The aim is to find the thickness of a film with (110) faces at which TaVC2 (P4/mmm) attains a work function of 3.82 eV, to within 0.02 eV. Calculations with PBEsol in GPAW provide the answer. Runs are available at 4.3, 6.5, 8.6 and 10.8 Å and at no other settings.

We begin at 8.6 Å and obtain 3.92 eV. The first value is too high, but the way down is not yet clear. A run at 10.8 Å gives 3.95 eV. The result moves away from the target. We turn to the other side, at 6.5 Å, and obtain 3.83 eV. This meets the target of 3.82 eV within the tolerance, so no further runs are needed.